The minimum direct gap of crystals that contain hafnium and the choice of a suitable crystal

Among 12 crystals that contain hafnium, one is sought whose minimum direct gap equals 4.598 eV within 0.100 eV. The candidates are calculated one after the other with PBEsol in the unnamed plane-wave code.

For each candidate, the formation energy has already been calculated. The values are as follows.

| candidate | structure | formation energy (eV/atom) |
|---|---|---|
| HfSi4CN8 | Pm | −0.72 |
| HfSnPb2O6 | P4/mmm | −1.99 |
| Hf4SiGeSn2O16 | P-4m2 | −2.64 |
| HfTiO4 | Pmc2_1 | −3.20 |
| ZrHfTi2O8 | I-4m2 | −3.24 |
| HfSnS4 | I-4 | −0.74 |
| SrHfO3 | R-3 | −3.35 |
| Zr2HfSnSe2O6 | Fmm2 | −2.45 |
| HfSnO4 | I4_1md | −2.59 |
| HfSiC2 | Cm | −0.07 |
| HfSnPb2O6 | Pmm2 | −2.01 |
| MgHfAl2O6 | R3 | −3.11 |

The choice is guided by earlier results for crystals that contain hafnium: where the formation energy is higher, the minimum direct gap mostly takes a smaller value.

Starting with HfSi4CN8, the calculated minimum direct gap is 1.957 eV.

Since the value is too low, a candidate with a lower formation energy is chosen, namely HfTiO4 (−3.20 eV/atom). The calculation gives 3.107 eV.

The value is too low. Taking SrHfO3 next, whose formation energy is −3.35 eV/atom and thus lower, gives 4.628 eV.

The search is thus complete: this crystal meets the requirement within the tolerance.